Finding a crystal with a set volume per atom among crystals of space group Pm-3m

Target: a volume per atom of 29.551 Å³, with a tolerance of 0.800 Å³. Candidates: 13 crystals of space group Pm-3m. Each is calculated in turn with PBE+D3 in CP2K 2026.2.

Here are the candidates with their known mean atomic masses:

| candidate | mean atomic mass (u) |
|---|---|
| BaCa3O | 54.7 |
| AlIn3N4 | 53.4 |
| Te | 127.6 |
| Mg3ZnO4 | 25.3 |
| Te3Se5 | 97.2 |
| Sb | 121.8 |
| Mg3ZnS4 | 33.3 |
| Mg3CdO4 | 31.2 |
| BaCd3O4 | 67.3 |
| Mg3ZnSe4 | 56.8 |
| Ca3MgO4 | 26.1 |
| As | 74.9 |
| Al3InN4 | 31.5 |

Earlier results for crystals of space group Pm-3m point to a trend. A higher mean atomic mass mostly comes with a larger volume per atom, so we pick candidates accordingly. First up is Te, which gives 32.573 Å³. The value is above the target. A lower mean atomic mass is therefore sought, and Sb (121.8 u) is calculated next, giving 30.124 Å³. The result is close enough to 29.551 Å³, so we have found the crystal we were after.